We look for the share of Br replaced by I that brings the volume per atom of MgBr2 (CdI2 type) to 33.0 Å³, allowing a deviation of 0.3 Å³. Each run uses PBE+D3(BJ) in ABINIT. Only the settings 0, 37.5, 62.5, 87.5 and 100 % are available for the runs, so the answer has to be one of these.

At 100 %, the first calculation gives 33.6 Å³. Next comes 62.5 %, which gives 31.2 Å³. It is chosen because the first run, made at the extreme setting, gave a value that was too high, so only settings on the opposite side are left to try. A straight line through the last two runs reaches the target at about 91 %. The nearest available setting is 87.5 %, which gives 32.8 Å³. This meets the target of 33.0 Å³ within the tolerance, and the search ends.

Here are all the runs in the sequence in which they were done.

```
share replaced (%)  volume per atom (Å³)
100                                 33.6
62.5                                31.2
87.5                                32.8
```